At which strain along [111] under uniaxial stress the mean nearest-neighbour distance of WMo (CsCl type) comes to 2.70 Å, within 0.01 Å, is settled here by calculations with EAM in LAMMPS. Within this work, runs are possible at -4.5, -3, -1.5 and 0 % and at no other settings.

First, -4.5 % is tried, giving 2.62 Å. It is known that stretching a crystal usually moves its atoms apart. With the present value too low, the next run therefore uses -3 %, which yields 2.66 Å. A straight line through the last two runs reaches the target at about -1.5 %. The nearest available setting is -1.5 %, and it gives 2.70 Å. With this value inside the tolerance, the search is complete after three runs.